# Search over pressure for a chosen volume per atom of GeTe (R3m)

Goal: a volume per atom of 26.836 Å³ for GeTe (R3m), within 0.100 Å³, by adjusting the pressure. All runs use r2SCAN in GPAW. The available settings are 0, 1, 2 and 4 GPa. I cannot run the calculation at any other value.

The first run, at 0 GPa, gives 27.672 Å³.

At this point the result was too high. It is known that pressure lowers the volume per atom, so the next run used 1 GPa and gave 26.880 Å³. That is within the tolerance, so the search stops here.